Worked example: the pressure at which CaHfAl2O6 (R32) reaches a given minimum direct gap

At what pressure does the minimum direct gap of CaHfAl2O6 (R32) reach 4.682 eV, to within 0.007 eV? We answer this with calculations using r2SCAN in VASP 6.6.1. The settings at which a run can be made are 0, 2.5, 5, 7.5 and 10 GPa, and none besides.

The opening run is made at 0 GPa, and it returns 4.533 eV. With the first run made at a limit of the range and its value too low, settings on only one side are left for consideration. 5 GPa is selected next. The result is 4.609 eV. Drawing a straight line through the two most recent results, we expect the target near 9.8 GPa. We therefore run at 10 GPa, the closest setting to hand, and obtain 4.677 eV. That result is close enough to the target of 4.682 eV, and the search ends after three runs.